Which pressure gives B2PN (P-6m2) a lattice parameter c of 6.84 Å, within 0.04 Å? Runs with rev-vdW-DF2 in VASP settle this. Restrict the search to 0, 1.5, 3, 4.5 and 6 GPa, since these are the only settings at which runs can be carried out.

Starting at 3 GPa, the calculation gives 6.61 Å. At present the value is too low. It is known that pressure usually shortens the lattice parameters, so the search moves to 0 GPa. This gives 7.13 Å. A straight line through the last two runs reaches the target at about 1.7 GPa. The nearest available setting is 1.5 GPa, which gives 6.82 Å. That lies within the tolerance, and the search is complete after three runs.